## Finding the biaxial strain in its plane that gives ZrS2 (single layer) the wanted band gap

For ZrS2 (single layer), I'm looking for the biaxial strain in its plane that gives a band gap of 0.70 eV ± 0.01 eV, using GFN1-xTB in tblite 0.8.0. For this check, the available settings are -1.5, 0, +1.5 and +3 %, so the answer has to come from one of those.

First run at 0 %: 0.81 eV. Above target. To see which way to go, the next run is at +1.5 %, with 0.74 eV.

Drawing a straight line through the last two results puts the target near +2.4 %. I ran the nearest setting, +3 %, and got 0.67 eV. The target of 0.70 eV lies between the results for +1.5 % and +3 %, which are neighbouring settings, but neither result is within the tolerance. The closest is +3 %, with 0.67 eV. A straight line between the two results reaches the target at about +2.4 %.